This section searches 9 crystals of space group P-3m1 that contain fluorine for a band gap of 5.773 eV within 0.200 eV, calculating one candidate at a time with PBE in VASP 6.6.1. Values of the formation energy are available for every candidate from prior calculations. They are given in the table.

```
candidate   formation energy (eV/atom)
Cs4TaBiF12                     -2.9294
Na5LiF6                        -2.7412
Mg2NF                          -1.5620
K2TiF6                         -3.2607
Rb2ReF6                        -2.4863
LuScF6                         -3.9687
Li2AgF3                        -2.2757
Cs4PtIrF12                     -2.1918
GdScF6                         -3.9075
```

Among crystals of space group P-3m1 that contain fluorine, a higher formation energy has mostly gone with a smaller band gap in earlier results, and the choice is made accordingly. Cs4TaBiF12 is calculated first and gives 2.798 eV. The result falls short of the target. The next candidate is therefore LuScF6, whose formation energy is lower at -3.9687 eV/atom. Its result is 5.849 eV. This crystal is therefore the one sought, and the search ends.